# Finding the biaxial strain in its plane that sets the effective hole mass of WMoO6 (single layer)

Goal: find the biaxial strain in its plane that gives WMoO6 (single layer) an effective hole mass of 1.19 mₑ, to within 0.01 mₑ. Each run is a PBEsol calculation in VASP. Calculations exist for 0, +0.8, +1.6 and +2.4 % and for no other settings.

First run: +1.6 %, giving 1.23 mₑ. The result is above the target. A single run cannot tell the direction, so the next one is at +2.4 %. It gives 1.27 mₑ.

A linear estimate from the last two runs points to about +0.80 %. We run the nearest setting, +0.8 %, and get 1.21 mₑ. A straight line through the last two points gives about +0.27 %. The nearest available setting is 0 %. It yields 1.18 mₑ. The result meets the tolerance. We stop here.

The table below lists all runs in the order they were made.

| strain (%) | hole mass (mₑ) |
|---|---|
| 1.6 | 1.23 |
| 2.4 | 1.27 |
| 0.8 | 1.21 |
| 0 | 1.18 |